### Screening crystals that contain arsenic for a target density

Among 11 crystals that contain arsenic, we look for one with a density of 3.87 g/cm³ within 0.10 g/cm³, calculating candidates one at a time with PBE in VASP. The known mean atomic mass of the candidates is as follows:

```
candidate,mean atomic mass (u)
Zn3As (P4/mmm),68
KAs2 (Pnnm),63
Ga3AsN2 (P-3m1),52
BiAs (Cmcm),142
Sc2Al3As3 (P4/mmm),49
BAs5 (Cmmm),64
AlB3As4 (P-43m),45
Si3As2 (Pmmm),47
Ga3As2P (Cc),65
Al5GaAs6 (P-4m2),55
Al2BAs3 (Cm),48
```

Among crystals that contain arsenic, a higher mean atomic mass has mostly gone with a higher density in earlier results. The choice is guided by this.

The first candidate, BAs5, gives 4.99 g/cm³. The value exceeds the target, so Si3As2, with a lower mean atomic mass of 47 u, comes next and gives 2.33 g/cm³. A straight line through the last two points gives a mean atomic mass of about 57 u. We take Al5GaAs6, whose mean atomic mass of 55 u is nearest among those left, and obtain 3.83 g/cm³. This crystal matches the target of 3.87 g/cm³ within tolerance and is the one sought, found after three runs.